# Selection of a crystal by mean nearest-neighbour distance from crystals that contain palladium

A mean nearest-neighbour distance of 2.791 Å, to within 0.010 Å, is the aim of a search among 12 crystals that contain palladium. Candidates are calculated one at a time with PET-OMat-S in UPET. For every candidate, the mean atomic mass is already available, as listed below.

| candidate | structure | mean atomic mass (u) |
|---|---|---|
| Fe3Co2Pd | Cmmm | 65.30 |
| Fe4CoPd5 | P4/mmm | 81.44 |
| Al4Pd | Ccce | 42.87 |
| PdPtSi2 | P2_1/m | 89.42 |
| PdRuMo2 | P4/mmm | 99.85 |
| FeAuPd6 | P4/mmm | 111.42 |
| AuPd | Fd-3m | 151.69 |
| Fe2NiPdB2 | Cm | 49.74 |
| NiPd5 | P-3m1 | 98.47 |
| Co2AgPd2Si5 | P4mm | 57.90 |
| CaZn2Pd3 | P6/mmm | 81.68 |
| Fe2Co3Ni3Pd | P31m | 63.44 |

It is known from earlier results for crystals that contain palladium that the mean nearest-neighbour distance is mostly larger when the mean atomic mass is higher. The search is directed accordingly. For Al4Pd, taken first, the mean nearest-neighbour distance is found to be 2.548 Å. The result falls short of the target, and a candidate with a higher mean atomic mass is therefore chosen, namely CaZn2Pd3 (81.68 u). It yields 2.690 Å. A straight line through the last two results places the target at a mean atomic mass of about 109.28 u. Of the remaining candidates, FeAuPd6 comes nearest (111.42 u) and gives 2.735 Å. With a straight line through the last two results, the target is placed at a mean atomic mass of about 148.43 u. Of the candidates left, AuPd is nearest, at 151.69 u, and the result is 2.790 Å. This crystal matches the target of 2.791 Å, and the search is stopped.